**Dependence of the volume per atom of Na2Si2O5 (P4/mmm) on the biaxial strain in the (100) plane**

The question here is which biaxial strain in the (100) plane gives Na2Si2O5 (P4/mmm) a volume per atom of 9.61 Å³, within 0.01 Å³. It is answered by a series of MACE-MPA-0+D3(BJ) calculations in MACE 0.3.16. Calculations are available only at the settings -1, -0.5, 0, +0.5 and +1 %.

At 0 %, the first calculation yields 9.66 Å³. The value so far is too high. Since stretching a crystal usually gives it more volume, the next run used -0.5 %, which gave 9.61 Å³. The result falls within the tolerance, which ends the search after two runs.